**The mean nearest-neighbour distance of crystals that contain sulfur and the search for a target value**

Sought: a crystal among 17 crystals that contain sulfur with a mean nearest-neighbour distance of 2.23 Å, to within 0.02 Å. Calculations use PET-OMat-S in UPET, one candidate after another. The mean atomic mass of each candidate is already known:

| candidate | structure | mean atomic mass (u) |
|---|---|---|
| ZnPbSeS | Pmm2 | 95.90 |
| AlGaW2S8 | Cm | 60.07 |
| Sr2MgS3 | P-3m1 | 49.29 |
| CdPbS2 | C2/m | 95.93 |
| SrGa2S4 | Cccm | 50.76 |
| Li2MgSiS4 | Pmn2_1 | 24.31 |
| CdHgS2 | P-4m2 | 94.28 |
| NiHS2 | Cmcm | 30.96 |
| TlS | I4/mcm | 118.22 |
| Mn2SeS | P-6m2 | 55.23 |
| FeCo8Se3S5 | I4mm | 54.38 |
| MnCu2SnS4 | I-4 | 53.62 |
| TiCdCu2S4 | I-42m | 51.95 |
| CsLiMoS4 | F-43m | 52.01 |
| In8TeSeS6 | Cm | 82.34 |
| Pd4Te3S5 | R3 | 80.73 |
| MgZnCd2S4 | Pm | 55.34 |

For crystals that contain sulfur, earlier results show that the mean nearest-neighbour distance is mostly larger when the mean atomic mass is higher, so the next candidate is chosen with that in mind.

First up is CdHgS2, with a result of 2.58 Å. The result is too high. Next is Mn2SeS, whose mean atomic mass is lower at 55.23 u, and it gives 2.51 Å. That is too high, so a crystal with a lower mean atomic mass comes next: Li2MgSiS4, with 24.31 u. It gives 2.25 Å. It is therefore the crystal that was sought, and no further candidates need checking.